Which of 10 crystals of space group I-4 has an effective electron mass of 0.606 mₑ, within a tolerance of 0.030 mₑ? To answer this, the effective electron mass is computed for each candidate in turn with PBE+D3(BJ) in CP2K.

Earlier calculations provide the minimum direct gap of each candidate, as listed in the following table.

```
candidate   minimum direct gap (eV)
GaCu2BSe4                      0.86
GaPO4                          4.91
CdAg2SiSe4                     0.74
Li2GePbS4                      1.61
MgAg2GeS4                      1.16
Ag2HgGeS4                      0.45
SnSiO4                         3.52
CdCu2SiSe4                     0.38
Li2GePbSe4                     1.06
Ag2SnPbSe4                     1.04
```

Earlier results for crystals of space group I-4 show that those with a larger minimum direct gap mostly have a larger effective electron mass, and this tendency guides the choice of candidates.

1. Starting with MgAg2GeS4, the calculated effective electron mass amounts to 0.179 mₑ.
2. Since the value falls short of the target, the search turns to a crystal with a larger minimum direct gap, namely SnSiO4 (3.52 eV). The result is 0.606 mₑ.

This crystal thus satisfies the condition of the search, which ends here.